# RbHgBr3 (cubic perovskite): setting mean nearest-neighbour distance by pressure

Goal: find the pressure at which the mean nearest-neighbour distance of RbHgBr3 (cubic perovskite) reaches 3.03 Å, within 0.01 Å. Calculations with MACE-MPA-0 in MACE. Only 0, 1, 2, 3 and 4 GPa are open for calculation.

The starting run, at 2 GPa, yields 3.00 Å.

As pressure usually brings the atoms closer together, a value that is too low calls for a step toward 0 GPa. That run gives 3.07 Å.

Straight-line estimate: 1.1 GPa. Next run at 1 GPa, the nearest available, returns 3.03 Å.

This result is close enough to 3.03 Å, and the search ends.